Here the share of O replaced by N is varied until the distance to the site's neighbours of Ti2O (CdI2 type) comes to 2.1030 Å, allowing 0.0001 Å either way. Each run is a PET-OMat-S calculation in UPET. Only the following settings can be run: 0, 5.56, 11.11 and 25 %.

The first calculation is at 0 % and yields 2.1441 Å. At an end of the range, the first value was too high. There is nothing further out to try, so the search steps inward to 11.11 %, where the value is 2.1032 Å. The direction was right, but the step was too short. At 25 % the result is 2.1029 Å. That counts as a match for the target, and the search is finished after three runs.